To find a crystal among 14 crystals of space group Fm-3m whose transverse speed of sound is 4.7 km/s, within 0.1 km/s, we run MACE-MPA-0 calculations in MACE for one candidate at a time.

The mean atomic mass of each candidate is already known and is listed below.

| candidate | mean atomic mass (u) |
|---|---|
| Cs2PbCl6 | 76 |
| KBa2BrO6 | 49 |
| Ca2GaOsO6 | 44 |
| Ti6AlSnC2 | 46 |
| CaGe2PbO6 | 49 |
| Cs2TlMoF6 | 68 |
| KNb2BiO6 | 53 |
| Sr2SnPbO6 | 60 |
| ZrMnF6 | 33 |
| PrCd3 | 120 |
| Ca2HfGeO6 | 43 |
| TaCo6W | 90 |
| K2TaI6 | 113 |
| SrMgTi2O6 | 30 |

For crystals of space group Fm-3m, a higher mean atomic mass mostly goes with a lower transverse speed of sound, as earlier results show. We use this to choose among the candidates. Starting with Sr2SnPbO6, we obtain 2.4 km/s. Since the result is too low, we move to SrMgTi2O6, whose mean atomic mass of 30 u is lower. Its result is 4.7 km/s. It matches the target of 4.7 km/s, and the search stops with this crystal.